### TiC (rock salt): pressure required for a specified density

The density of TiC (rock salt) depends on the pressure, and PBEsol runs in VASP 6.6.1 are used to find where it reaches 5.10 g/cm³, within 0.01 g/cm³. The workflow accepts 0, 3, 6 and 12 GPa as settings and no others.

The search starts at 0 GPa, where the result is 5.02 g/cm³. The result is too low, and because pressure raises the density, the search moves to 6 GPa. This run gives 5.13 g/cm³.

Drawing a straight line through the last two results puts the target near 4.4 GPa. The next run uses 3 GPa and gives 5.08 g/cm³. Between 3 GPa and 6 GPa the result passes the target of 5.10 g/cm³, but both values stay outside the tolerance and no further setting is available. The best result is 5.08 g/cm³, at 3 GPa. A straight line through the two results reaches the target at about 4.2 GPa.